Goal for Al2Cu (I4/mcm): find the share of Cu replaced by Cd that gives a distance to the site's neighbours of 2.70 Å, to within 0.01 Å. Runs are done in the unnamed code at the PBEsol level. Calculations are limited to 0, 6.25, 12.5 and 25 %.

Starting at 0 %, the calculation gives 2.53 Å. Too low on the first run, which already used an extreme setting. The remaining choices all lie on one side. Trying 12.5 %: 2.68 Å. Not yet at the target, though the trend is right. At 25 % the result is 2.70 Å. That is within the tolerance of the target, so the search stops here.